Which of 11 crystals of three elements has a minimum optical phonon frequency of 42 cm⁻¹, within 3 cm⁻¹? We calculate the minimum optical phonon frequency one candidate at a time with PBEsol in SIESTA. The table below lists the bulk modulus for every candidate, taken from earlier calculations.

```
candidate              bulk modulus (GPa)
Cd2SnS3 (P-3m1)                     75.80
ZnNi2Pb (Heusler)                  147.59
Ba2SrO3 (P-3m1)                     82.84
ZrPtSi (half-Heusler)              174.47
GaBiO3 (P6_3/mmc)                  151.06
TaW2Mo (Pmmm)                      294.26
Al2PN (R3m)                        105.85
AlCuAg (P3m1)                      127.82
K2PdF6 (Fm-3m)                      20.83
Sr5AlIn4 (P4/mmm)                   32.85
ZnCdO2 (P3m1)                      128.05
```

Among crystals of three elements, a higher bulk modulus has mostly gone with a higher minimum optical phonon frequency in earlier results, which helps us decide what to try.

1. First up is TaW2Mo. Its minimum optical phonon frequency is 145 cm⁻¹.
2. We need to come down, so we try a lower bulk modulus: ZnNi2Pb at 147.59 GPa, which gives 114 cm⁻¹.
3. That is too high, so the next candidate should have a lower bulk modulus: Sr5AlIn4, with 32.85 GPa. It gives 41 cm⁻¹.

That meets the target of 42 cm⁻¹, and this crystal is the one we were after.